### Pd3Pt2RuSi3 (Pm): the strain along [100] under uniaxial stress that gives a wanted mean nearest-neighbour distance

Question: which strain along [100] under uniaxial stress gives Pd3Pt2RuSi3 (Pm) a mean nearest-neighbour distance of 2.417 Å, to within 0.001 Å? Runs with UPET at the PET-OMat-S level settle it. The possible settings are -2.25, -1.5, -0.75 and 0 %, and no others.

Starting at 0 %, we obtain 2.427 Å.

Because stretching a crystal usually moves its atoms apart, a result that is too high points to −0.75 %. That run gives 2.424 Å.

From a straight line through the last two runs, the estimate is −2.50 %. The run at −2.25 %, nearest to it, gives 2.417 Å.

The target, 2.417 Å, is met within tolerance, and the search ends.